**Screening crystals that contain aluminium for a wanted formation energy**

Which of these 12 crystals that contain aluminium has a formation energy of −1.3916 eV/atom, to within 0.0800 eV/atom? We work through them one at a time with rSCAN in VASP 6.6.1.

The table below lists the mean nearest-neighbour distance of each candidate, taken from earlier calculations.

```
candidate    structure  mean nearest-neighbour distance (Å)
Al5As2P3         I-4m2                                 2.40
Li2MnAlO4       Pmn2_1                                 1.82
AlBiO3             R3m                                 2.06
LiAlF4           P-43m                                 1.71
YAl2N3           P-3m1                                 2.14
Al3GaAs2P2         R3m                                 2.39
Al3In2As3P2        R3m                                 2.46
Li2AlFeO4       Pmn2_1                                 1.83
Li2AlGaO4         C2/m                                 1.97
TaAl10W           P312                                 2.75
LiAl2Pd        Heusler                                 2.62
AlBN2             P3m1                                 1.64
```

A useful guide for crystals that contain aluminium: in earlier results, a larger mean nearest-neighbour distance mostly came with a higher formation energy. We choose candidates with this in mind.

The first candidate is Li2AlGaO4. Its formation energy comes out as −2.6235 eV/atom.

Since we fell short, we look for a larger mean nearest-neighbour distance. Al3GaAs2P2, at 2.39 Å, gives −0.6450 eV/atom.

Drawing a straight line through the last two points, we expect the target near a mean nearest-neighbour distance of 2.23 Å. So we take YAl2N3 (2.14 Å) and get −1.4211 eV/atom.

That is close enough to −1.3916 eV/atom, and this crystal is the one we were after.